Finding the pressure that gives LuVO4 (I4_1/amd) a target Poisson's ratio

We looked for the pressure that brings the Poisson's ratio of LuVO4 (I4_1/amd) to 0.353 (tolerance 0.001), calculating with PBEsol in VASP 6.6.1. Calculations can only be run at the following settings: 0, 3, 6 and 9 GPa.

We started at 9 GPa, which gives 0.363. Starting from an extreme setting gave a value above the target. That leaves only the settings on one side, and 3 GPa comes next, at 0.343.

Drawing a straight line through the last two results suggests about 6.0 GPa. The nearest setting we can use is 6 GPa, giving 0.353. Close enough to 0.353, so the search is complete.